At which strain along [0001] under uniaxial stress does the band gap of MnCO3 (R-3c) reach 3.44 eV, to within 0.01 eV? Calculations with r2SCAN in VASP answer this. The choice is restricted to -2, -1, 0, +1 and +2 %.

Starting at 0 %, the value comes out at 3.40 eV.

This falls short, but a single run gives no direction. A second run, at +1 %, gives 3.44 eV. This lies close enough to the target of 3.44 eV, and the search stops after two runs.